Thickness of a hydrogen-capped film with (110) faces required for a given minimum direct gap of SiC (zinc blende)

The aim is to find the thickness of a hydrogen-capped film with (110) faces at which the minimum direct gap of SiC (zinc blende) reaches 1.914 eV, within 0.060 eV. This is determined with PBE calculations in GPAW 26.7.0. Runs are available at 4.6, 7.7, 10.8 and 13.9 Å and at no intermediate or further settings.

At 13.9 Å, the first calculation gives 1.748 eV. The first run used a setting at one end of the available range, and the result was too low. Only settings on one side are therefore left, and 10.8 Å was run next. It gave 1.900 eV. With 1.900 eV at 10.8 Å, the target is met after two runs.